The aim of this search is to identify, among 11 crystals that contain gallium, one whose mean nearest-neighbour distance equals 1.39 Å to within 0.03 Å. Each candidate was calculated individually with the unnamed plane-wave code at the PBE level. The candidates and their known mean atomic mass are as follows.

| candidate | mean atomic mass (u) |
|---|---|
| AlGa2In2As2P3 (Cm) | 63.9 |
| Al2Ga3P5 (R3m) | 41.8 |
| AlGaAsN (P3m1) | 46.4 |
| GaHO2 (Pnma) | 25.7 |
| Ba6GaBiO2 (P4/mmm) | 113.5 |
| Ga2BC2 (I4/mmm) | 34.9 |
| GaIn5As3P3 (P31m) | 80.1 |
| MnGaCo2 (Heusler) | 60.6 |
| GaIn3O6 (R3) | 51.0 |
| Al3Ga2P5 (I-4m2) | 37.5 |
| Ga3Pd7 (C2/m) | 95.4 |

Among crystals that contain gallium, a higher mean atomic mass has in earlier results mostly gone with a larger mean nearest-neighbour distance. The selection of candidates was guided accordingly. The calculation for Ba6GaBiO2, the first candidate, gives 2.95 Å. This is too high, so a crystal with a lower mean atomic mass was chosen next: Ga2BC2, with a mean atomic mass of 34.9 u. It gives 1.70 Å. Since the result is too high, a candidate with a lower mean atomic mass was selected, namely GaHO2 (25.7 u), which gives 1.41 Å. This is the crystal sought, identified after three runs.